Dependence of the volume per atom of SiO2 (Cmce) on pressure

The pressure required for the volume per atom of SiO2 (Cmce) to reach 9.09 Å³, within a tolerance of 0.10 Å³, is located by a series of PBEsol runs in the unnamed code. No settings other than 0, 0.3, 5, 7.5 and 10 GPa were available for the calculations.

The search is started at 0.3 GPa, where 10.50 Å³ is obtained.

The current value was too high. Given that pressure lowers the volume per atom, a run at 5 GPa was carried out, and 9.04 Å³ was found. With this value, the target of 9.09 Å³ is reached within the tolerance after two runs, and the search was stopped.